Sought is the one among 11 crystals of space group P4/mmm whose elastic constant C44 equals 114 GPa within 4 GPa. Each candidate is calculated in turn with PET-MAD-S 1.6+D3(BJ) using UPET.

For each candidate, earlier calculations provide the volume per atom:

```
candidate   volume per atom (Å³)
Ba2TiSnO6                  13.33
YAlN2                      11.92
Cs2CdCl2F2                 27.50
Al2InF9                    13.90
Rb4SrSe2F2                 42.70
SrCa2SbN                   24.09
Rb2CaZnF6                  15.60
SrCa2AsN                   22.59
Ba2ZrSnO6                  14.37
CsKF2                      23.20
RbN3                       19.13
```

Guiding the choice is a trend seen in earlier results for crystals of space group P4/mmm: a larger volume per atom mostly goes with a lower elastic constant C44.

First comes Rb4SrSe2F2, whose elastic constant C44 comes out as 9 GPa.

For SrCa2SbN, chosen for its smaller volume per atom of 24.09 Å³ after a result that was too low, the calculation gives 40 GPa.

Since the result is too low, the next candidate has a smaller volume per atom. YAlN2, with 11.92 Å³, gives 149 GPa.

A straight line through the last two results puts the target at a volume per atom of about 15.83 Å³. Of the candidates left, Rb2CaZnF6 comes nearest (15.60 Å³), and it gives 26 GPa.

According to a straight line through the last two results, the target corresponds to a volume per atom near 12.97 Å³. Ba2TiSnO6, whose volume per atom of 13.33 Å³ is closest among those left, yields 114 GPa.

Since the result falls within the tolerance of the target, this crystal is the answer and the search ends.